Calculations with PBE+D3(BJ), carried out in VASP, are used to find the pressure that brings the lattice parameter a of NbSnSe2S2 (P3m1) to 3.4575 Å, within 0.0050 Å. Runs exist for 0, 2, 4 and 8 GPa only.

A first calculation at 0 GPa returns 3.5074 Å. Given that pressure usually shortens the lattice parameters, and that the present result is too high, the search continues with 2 GPa. The value there is 3.4800 Å. Drawing a straight line through the two latest results puts the target near 3.6 GPa. At 4 GPa, the nearest setting, the result is 3.4541 Å. That result meets the target of 3.4575 Å within the tolerance, so no further runs are needed.